At which strain along [100] under uniaxial stress does the band gap of BaSrTi2O6 (I4mm) reach 1.74 eV within 0.01 eV? Determined by calculations with PBEsol in VASP. Runs are possible only at 0, +1.5, +3 and +4.5 %.

Run 1 at 0 %: 1.82 eV. The first run used the extreme setting, and its value was too high, so only settings on one side remain. Next is +1.5 %, giving 1.80 eV. Still short of the target after a step the right way. At +3 %, further on, the result is 1.74 eV. That matches 1.74 eV within tolerance, and the search stops here, after three runs.